## Search over biaxial strain in the (10-10) plane for a chosen volume per atom of TaVMo2C4 (R3m)

This search sought the biaxial strain in the (10-10) plane giving TaVMo2C4 (R3m) a volume per atom of 9.802 Å³, within 0.030 Å³. All runs used PET-OMAD-S with UPET. Runs were possible only at -4.5, -3, -1.5 and 0 %.

The search started at -3 %, which gave 9.696 Å³.

The value so far was too low. Since stretching a crystal usually gives it more volume, the next run used 0 %, which gave 10.033 Å³.

A straight line through the two latest runs gave about -2.1 % for the target, so the next run was at -1.5 %, the closest available. It gave 9.863 Å³.

The target, 9.802 Å³, was bracketed by -3 % and -1.5 % but not reached within the tolerance by either. Of the two, -1.5 % was closer and gave 9.863 Å³. On a straight line between the results, the target fell at about -2.0 %.